The target was a mean nearest-neighbour distance of 2.633 Å, within 0.020 Å, among 11 crystals that contain copper. Calculations used PBEsol in VASP 6.6.1, one candidate at a time. The mean atomic mass of each candidate was already known and is listed below.

```
candidate     structure  mean atomic mass (u)
NbCuP2             R-3m                  54.6
CuBr           wurtzite                  71.7
Cu2HgSiTe3Se         Cm                 102.2
CuAg3Br4          P-43m                  88.3
Cu3Au2Sn             C2                 117.2
Ta2CuAgO6           R32                  62.9
BaHfCuO4           I4mm                  63.3
Al2InCu3O6         C2/m                  38.0
AlCu2Au         Heusler                  87.8
FeCo2Cu          P4/mmm                  59.3
CuBi2O4          I4/mmm                  77.9
```

The choice of candidates followed a trend seen in earlier results for crystals that contain copper: where the mean atomic mass was higher, the mean nearest-neighbour distance was mostly larger as well.

The first calculation, for Cu2HgSiTe3Se, returned 2.480 Å.

Too low. A higher mean atomic mass was sought, and Cu3Au2Sn, at 117.2 u, gave 2.638 Å.

This crystal met the target, so the search stopped here.